# Finding the biaxial strain in the (001) plane that gives Si4GeSn3 (Cmm2) a target volume per atom

The task is to find the biaxial strain in the (001) plane at which Si4GeSn3 (Cmm2) has a volume per atom of 25.63 Å³, to within 0.03 Å³. The calculations use PET-OMAD-S in UPET. We can only run the calculation at the following settings: -0.8, 0, +0.8 and +1.6 %.

At 0 %, the starting point, the result is 25.26 Å³.

So far the result is too low. We know that stretching a crystal usually gives it more volume, and this tells us which side to move to. The next setting is +1.6 %, and it gives 25.63 Å³.

This matches the target of 25.63 Å³ within the tolerance, so the search stops after two runs.